**Searching among copper-doped crystals that contain oxygen for a chosen maximum gap near the Fermi level**

The search here runs through 10 copper-doped crystals that contain oxygen, looking for a maximum gap near the Fermi level of 2.551 eV within 0.080 eV. Each candidate is calculated in turn with PBE, using VASP 6.6.1.

As a starting point, here is the distance to the site's neighbours of each candidate from earlier calculations.

```
candidate  crystal structure                                                             defect  mean distance to neighbours (Å)
MnCO3                   R-3c                                         Cu-doped, cell of 40 atoms                           2.2097
AlInCdO4                Imma                                         Cu-doped, cell of 28 atoms                           2.1614
Mg4SiGeO8               Ima2                                         Cu-doped, cell of 28 atoms                           2.1229
MgCdSn2O6                 R3                                         Cu-doped, cell of 40 atoms                           2.1843
Mg3ZnO4               P4/mmm                                         Cu-doped, cell of 32 atoms                           2.1459
Mg2NbAlO6                 R3                                         Cu-doped, cell of 40 atoms                           2.1361
MgZnO2                 P-4m2  Cu-doped, +2% biaxial strain in the (001) plane, cell of 32 atoms                           2.0113
ZrHf2TiO8                I-4                                         Cu-doped, cell of 48 atoms                           1.8927
CdAl2O4               spinel                                         Cu-doped, cell of 28 atoms                           2.0131
Li6ZnO4             P4_2/nmc                                         Cu-doped, cell of 44 atoms                           2.0068
```

Earlier results for copper-doped crystals that contain oxygen show that those with a larger distance to the site's neighbours mostly have a smaller maximum gap near the Fermi level, which helps guide the choice. A calculation for Cu-doped MgZnO2 opens the search and yields 0.643 eV. Since the value is below the target, Cu-doped ZrHf2TiO8 follows, its distance to the site's neighbours of 1.8927 Å being smaller. It returns 2.553 eV. This is the crystal the search was looking for, found after two runs.